The question is at which biaxial strain in the (001) plane the maximum zone-centre phonon frequency without LO shift of Al2InN3 (I-4m2) reaches 780.4 cm⁻¹, to within 3.0 cm⁻¹. We answer it by calculation with PBEsol in Quantum ESPRESSO. We should keep in mind that runs can only be made at the following settings: -4.5, -3, -1.5 and 0 %.

Starting at −1.5 %, we find 737.7 cm⁻¹.
We are too low, but one run does not show which direction raises the value. A second run at −4.5 % gives 782.0 cm⁻¹.
This result is within the tolerance, so the search is finished.